Which of 13 crystals that contain indium has a minimum direct gap of 0.697 eV, within 0.030 eV? To find out, I calculated the minimum direct gap for one candidate at a time. I used PBE+D3 in GPAW 26.7.0. Earlier calculations give the mean nearest-neighbour distance for every candidate. We collect them in the following table.

```
candidate   structure  mean nearest-neighbour distance (Å)
AlGaInP3         P3m1                                2.417
AlGa2InAs4      P-4m2                                2.502
InAlN2           P3m1                                1.960
InSe         P6_3/mmc                                2.660
GaInSeS           R3m                                2.513
InP          wurtzite                                2.555
GaIn3P4         P-4m2                                2.500
Ga3InTe4         P3m1                                2.633
AlInO3            R32                                1.984
InTe              R3m                                2.819
GaIn3TeSe3       P3m1                                2.652
InSe              R3m                                2.661
AlIn3N4          P3m1                                2.058
```

Earlier results for crystals that contain indium show a trend. Those with a larger mean nearest-neighbour distance mostly have a smaller minimum direct gap. We use this to guide the choice.

For the first run, I chose InSe (P6_3/mmc). Its calculated minimum direct gap is 0.312 eV.

The value lies below the target. A crystal with a smaller mean nearest-neighbour distance is therefore next. This is GaIn3P4, at 2.500 Å. The result is 0.700 eV.

The result lies within the tolerance. This crystal is the answer, found after two runs.